We seek, among 13 crystals that contain palladium, a crystal with an elastic constant C33 of 172 GPa to within 9 GPa. Each candidate is calculated in turn with MACE-MPA-0, using MACE 0.3.16.

The table below gives the formation energy of every candidate, taken from earlier calculations.

```
candidate,structure,formation energy (eV/atom)
NiPdRu2Si2,P-6m2,-0.313
CaPd4O8,R-3m,-0.923
NaPd2O3,R-3m,-0.892
TiCo2PdSi8,P4/mmm,-0.344
In2Au3Pd3,R-3m,-0.285
SrPdO2,P4/mmm,-1.716
CdPdO2,P4/mmm,-0.649
CoPdPt2Si8,R-3m,-0.361
Y3Zn2Pd,P4/mmm,-0.550
FeCoNi5Pd,P4/mmm,-0.012
Ba2PdPbO4,I4/mmm,-1.754
ZnNiPd2,P4/mmm,-0.253
PdPtTe2,P-3m1,-0.324
```

In earlier results for crystals that contain palladium, the formation energy and the elastic constant C33 have mostly risen together, so that a higher formation energy points to a higher elastic constant C33. This serves as a guide for the search.

The search starts with CaPd4O8, and the result is 80 GPa.

To raise the result, a crystal with a higher formation energy is chosen, namely PdPtTe2 at -0.324 eV/atom, and it yields 148 GPa.

Taking the last two results as lying on a straight line, one expects the target near a formation energy of -0.113 eV/atom. We therefore calculate FeCoNi5Pd, whose formation energy of -0.012 eV/atom is the closest left, and obtain 298 GPa.

A linear estimate through the last two points gives a formation energy of about -0.274 eV/atom for the target. The remaining candidate closest to this is In2Au3Pd3, with -0.285 eV/atom, and the calculation gives 124 GPa.

A straight line through the last two results puts the target at a formation energy of about -0.210 eV/atom. Of the candidates left, ZnNiPd2 comes nearest, with -0.253 eV/atom, and it gives 175 GPa.

This meets the target 172 GPa within the tolerance, and the search among the crystals concludes after five runs.